Using ABINIT with PBE, we calculate the formation energy of 12 crystals of space group Imm2, one at a time, until one reaches -0.4433 eV/atom within 0.0400 eV/atom.

The table below lists the volume per atom for every candidate, taken from earlier calculations.

| candidate | volume per atom (Å³) |
|---|---|
| AlGaInAs3 | 25.52 |
| TaCrN2 | 9.70 |
| ZrHfTi2O8 | 11.76 |
| AlGaInP3 | 22.64 |
| In2TeS2 | 31.00 |
| TiTaN2 | 10.37 |
| In2Te3 | 38.11 |
| CdHg2Te3 | 36.73 |
| MgHg2Te3 | 36.08 |
| Ga2InN3 | 13.10 |
| BeHg2Te3 | 31.44 |
| In2S3 | 28.02 |

Since earlier results for crystals of space group Imm2 mostly pair a larger volume per atom with a higher formation energy, we choose candidates accordingly.

BeHg2Te3 comes first, and its formation energy is -0.1905 eV/atom. The value is above the target. The next candidate should have a smaller volume per atom. AlGaInAs3 has 25.52 Å³, and it gives -0.3408 eV/atom. The last two results point, on a straight line, to a volume per atom of about 21.48 Å³. The nearest remaining crystal is AlGaInP3, with 22.64 Å³, giving -0.4119 eV/atom. The search ends here, since this crystal is the one that matches -0.4433 eV/atom.